We search among 11 films that contain zirconium for one whose work function equals 3.94 eV to within 0.05 eV. Each candidate is calculated in turn, using PBEsol in VASP 6.6.1.

The table below lists, for each candidate, the mean nearest-neighbour distance obtained in earlier calculations.

\begin{tabular}{lrrr}
\hline
candidate & crystal structure & film & mean nearest-neighbour distance (Å) \\
\hline
ZrRuSi2(010) & Pmc2\_1 & 7.1 Å & 2.48 \\
ZrTiNbN3(010) & Imm2 & 4.4 Å & 2.14 \\
ZrTaC2(11-20) & R-3m & 6.4 Å & 2.12 \\
Zr2CN(11-20) & R-3m & 9.8 Å & 2.22 \\
ZrTi4N5(001) & I4/m & 6.5 Å & 2.05 \\
Zr3C2(0001) & R-3c & 8.0 Å & 2.24 \\
ZrTi(111) & – & 10 Å, Ti at the surface & 2.88 \\
Zr2CuPt(110) & P4/mmm & 4.7 Å & 2.67 \\
Zr2GaBi(010) & Amm2 & 3.9 Å & 2.78 \\
ZrCo2Sn(110) & Heusler & 4.4 Å & 2.44 \\
Zr2HfN3(110) & I4/mmm & 4.5 Å & 2.20 \\
\hline
\end{tabular}

Earlier results for films that contain zirconium show that those with a larger mean nearest-neighbour distance mostly have a larger work function as well. This trend guides the choice of which candidate to try next.

Taking ZrCo2Sn(110) first, we obtain 3.75 eV. That result is too low, so a crystal with a larger mean nearest-neighbour distance comes next: ZrRuSi2(010), whose mean nearest-neighbour distance is 2.48 Å. It gives 3.02 eV. Contrary to the rule of thumb, ZrRuSi2(010) takes us further from the target. The mean nearest-neighbour distance evidently does not decide everything, and we carry on. Being below the target, the result points toward a larger mean nearest-neighbour distance, so we calculate ZrTi(111) (2.88 Å) and find 3.94 eV. Because this result meets the target of 3.94 eV within the tolerance, this crystal is the one the search was after.